Find the thickness of a film with (11-20) faces for which the minimum direct gap of MgZnSeS (P3m1) is 2.63 eV, to within 0.04 eV. The minimum direct gap comes from PBEsol+D3(BJ) calculations in GPAW 26.7.0. The crystal structures were relaxed beforehand with PBE, a different method from the one used here. The available settings are 4.1, 6.1, 8.1 and 10.1 Å. There are no runs at any other setting.

At 8.1 Å, the result is 2.52 eV. Too low, and one run alone gives no direction. At 6.1 Å the result is 2.63 eV. That is close enough to 2.63 eV, within the tolerance, so the search ends after two runs.